Band gap of CdSe (zinc blende) as a function of share of Se replaced by S

The question is at which share of Se replaced by S the band gap of CdSe (zinc blende) comes to 1.455 eV to within 0.020 eV. It is answered by calculations with HSE06@PBE in GPAW 26.7.0. No relaxation was performed at this stage. The structures had already been relaxed with PBEsol. No setting other than 0, 25, 50, 75 and 100 % can be used in the runs.

Run 1, at 50 %, gives 1.652 eV. The value exceeds the target, and one run does not show which way to go, so 75 % is tried next. It gives 1.845 eV. Drawing a straight line through the two latest results puts the target near 24 %, so the next run is at 25 %. It gives 1.526 eV. The change was in the right sense but too small. A run further along, at 0 %, yields 1.403 eV. At this point the search stops without success. The results for the adjacent settings 0 % and 25 % lie on either side of the target of 1.455 eV, but neither is within the tolerance. Setting 0 % is the closer, with 1.403 eV. Drawing a straight line between the two results gives about 11 % for the target.